This search covers 15 point defects in crystals that contain bismuth. The goal is a defect formation energy of 5.4 eV, within 0.2 eV. Candidates are calculated one at a time with r2SCAN in VASP.

Earlier calculations give the outward shift of the neighbours of every candidate. These values are listed below.

| candidate | crystal structure | defect | mean outward shift of neighbours (Å) |
|---|---|---|---|
| BiSbTe2Se | – | Te vacancy (site 3 of 4), sheet, cell of 19 atoms | -0.130 |
| BiSb3Te2Se4 | – | Bi-on-Se antisite (site 2 of 4), sheet, cell of 20 atoms | -0.022 |
| BiSI | Pnma | Bi vacancy, cell of 23 atoms | -0.995 |
| BiFeO3 | R3c | Fe vacancy, cell of 29 atoms | 0.188 |
| YPtBi | half-Heusler | Bi vacancy, cell of 23 atoms | 0.098 |
| Au2Bi | cubic Laves | Au vacancy, cell of 23 atoms | -0.081 |
| NaTi2BiO6 | R3 | Bi-on-Na antisite, cell of 40 atoms | -0.058 |
| BiSbTe3 | – | Te vacancy (next to 2 Bi and 1 Sb), sheet, cell of 19 atoms | -0.114 |
| Bi2TeO2 | I4/mmm | Te-on-Bi antisite, cell of 25 atoms | -0.133 |
| Ga6Bi5Sb | Pmm2 | Ga vacancy (site 2 of 4), cell of 23 atoms | -0.314 |
| Na3BiO4 | P2/c | O vacancy (4-fold site), cell of 31 atoms | 0.029 |
| In2Au2BiSb | P-4m2 | In vacancy (site 2 of 2), cell of 23 atoms | 0.056 |
| Ca6SiBiN2 | Fm-3m | Ca vacancy, cell of 39 atoms | 0.147 |
| KMgBi | P4/nmm | Mg vacancy, cell of 23 atoms | -0.010 |
| BiVO4 | I4_1/a | Bi vacancy, cell of 23 atoms | 0.234 |

The choice is guided by earlier results for point defects in crystals that contain bismuth. In those, the outward shift of the neighbours and the defect formation energy mostly increase together. A larger outward shift of the neighbours therefore points to a higher defect formation energy.

1. The Mg vacancy in KMgBi is calculated first. Its defect formation energy is 2.3 eV.
2. Too low. We move to a larger outward shift of the neighbours and choose the Bi vacancy in BiVO4 (0.234 Å). The result is 7.7 eV.
3. Draw a straight line through the last two points. It meets the target at an outward shift of the neighbours of about 0.130 Å. We take the Ca vacancy in Ca6SiBiN2, with 0.147 Å, which gives 4.2 eV.
4. The last two results give a linear estimate. The target should lie at an outward shift of the neighbours of about 0.177 Å. Among those left, the Fe vacancy in BiFeO3 is closest at 0.188 Å. It yields 5.3 eV.

This crystal meets the tolerance. The search ends after four runs.